# Which of the crystals of space group R3 has the wanted volume per atom?

Which of 12 crystals of space group R3 has a volume per atom of 13.803 Å³, to within 0.600 Å³? We calculate the volume per atom for one candidate at a time, using PET-MAD-S 1.6+D3(BJ) in UPET.

For each candidate we already know the mean atomic mass, as shown in the following table.

\begin{tabular}{lr}
\hline
candidate & mean atomic mass (u) \\
\hline
ZnCd5S6 & 68 \\
NaLiNb2O6 & 31 \\
Ru4SiGe3 & 81 \\
Ru4Ge3Sn & 93 \\
V2CuHO6 & 26 \\
Li2TaNbO6 & 38 \\
LuAl3O6 & 35 \\
Mg3SeS2 & 36 \\
ZnGeBr6 & 77 \\
Na2TiMoO6 & 29 \\
ZrHfTiS6 & 57 \\
Ga3InO6 & 42 \\
\hline
\end{tabular}

Earlier results for crystals of space group R3 show that those with a higher mean atomic mass mostly have a larger volume per atom, and we use this to guide the choice among the candidates.

1. We start with V2CuHO6, for which the calculation gives 9.086 Å³.
2. The value lies below the target, so the next candidate should have a higher mean atomic mass. We take Ga3InO6, with 42 u, and obtain 10.272 Å³.
3. The straight line through the two latest results meets the target at a mean atomic mass of about 90 u. Among the remaining crystals Ru4Ge3Sn, with 93 u, is closest, and its result is 14.906 Å³.
4. Joining the last two results by a straight line, we expect the target near a mean atomic mass of 81 u. The closest remaining candidate is Ru4SiGe3, at 81 u, which yields 13.845 Å³.

The result meets the condition, so this is the crystal sought, found after four runs.